# Candidates with a given band gap from crystals of space group P6_3/mmc that contain oxygen

For 11 crystals of space group P6_3/mmc that contain oxygen, the question is which one has a band gap of 3.438 eV, give or take 0.100 eV. The band gap of each candidate is calculated in turn with PBE in Quantum ESPRESSO. The table below lists the formation energy of each candidate, taken from earlier calculations.

<table>
<tr><th>candidate</th><th>formation energy (eV/atom)</th></tr>
<tr><td>LiAgO</td><td>-0.76</td></tr>
<tr><td>InFeO3</td><td>-1.37</td></tr>
<tr><td>LuYO3</td><td>-3.57</td></tr>
<tr><td>Cs3ClO</td><td>-1.39</td></tr>
<tr><td>YTiO3</td><td>-3.20</td></tr>
<tr><td>LiO</td><td>-1.41</td></tr>
<tr><td>LiAlO2</td><td>-2.50</td></tr>
<tr><td>Zn2Al2O5</td><td>-2.20</td></tr>
<tr><td>Ba3Nb2PbO9</td><td>-2.63</td></tr>
<tr><td>YAlO3</td><td>-3.23</td></tr>
<tr><td>MgO</td><td>-2.64</td></tr>
</table>

The choice of candidates follows a pattern seen in earlier results for crystals of space group P6_3/mmc that contain oxygen: a higher formation energy mostly comes with a smaller band gap. The search begins with YTiO3, which gives 0.000 eV. Too low. The search turns to LuYO3, whose formation energy of -3.57 eV/atom is lower, and finds 3.451 eV. The search ends here, since this crystal meets the target of 3.438 eV.